### Matching a wanted minimum direct gap within a set of crystals that contain zinc

Here we have 14 crystals that contain zinc. We want one whose minimum direct gap is 1.548 eV, give or take 0.100 eV. The runs use HSE06@PBE in GPAW, one candidate at a time. We did not relax the structures again. They had been relaxed with r2SCAN before. For each candidate we already know the mean atomic mass:

| candidate | structure | mean atomic mass (u) |
|---|---|---|
| Na2ZnSiO4 | Pc | 25.43 |
| ZnAl4CdSe8 | C2 | 65.53 |
| MgZnCd4S6 | P3m1 | 60.97 |
| Ca5ZnO6 | P2/m | 30.15 |
| Mg2ZnCd3S6 | P2/m | 53.63 |
| Mg5Zn2O7 | C2/m | 26.02 |
| CaZnO2 | R3m | 34.36 |
| Zn5HgSe2S4 | Cm | 67.81 |
| Cs4ZnAsP | R3m | 100.42 |
| Na2Zn2O3 | P4_32_12 | 32.11 |
| Zn3Cd2HgS6 | P3m1 | 67.83 |
| Zn2CdSe3 | Cmc2_1 | 80.01 |
| ZnCdHgS3 | Cm | 79.09 |
| Zn2CdHg2S5 | Imm2 | 80.47 |

Earlier results for crystals that contain zinc show a pattern. Those with a higher mean atomic mass mostly have a smaller minimum direct gap. We use this to choose the next candidate.

The search begins with Mg2ZnCd3S6, which gives 1.866 eV. This lies above the target. So we move to a higher mean atomic mass. MgZnCd4S6 has 60.97 u and gives 2.325 eV. This goes against our guide. The result for MgZnCd4S6 is further from the target. Clearly the mean atomic mass does not decide everything. The search goes on. As the last result was too high, the search moved to a higher mean atomic mass and took ZnCdHgS3 (79.09 u), giving 1.632 eV. This is the crystal we want. It took three runs to find it.